Aim: find the share of P replaced by N at which Ga5As2P3 (R3m) has a lattice parameter a of 6.779 Å, within 0.050 Å. Calculations with PBE in VASP. Available settings for the runs: 0, 33.3, 66.7, 83.3 and 100 %. No other values can be run.

First run at 33.3 %: 6.632 Å. Result too low, direction unknown from one point. Run at 66.7 % gives 6.423 Å.

From a linear estimate through the last two points, the target lies at about 10 %. The nearest setting available is 0 %, which gives 6.860 Å. Between 0 % and 33.3 % there is no further setting, and the target 6.779 Å lies between their results without either being within tolerance. Nearest result: 6.860 Å, from 0 %. Estimated crossing by straight line: about 12 %.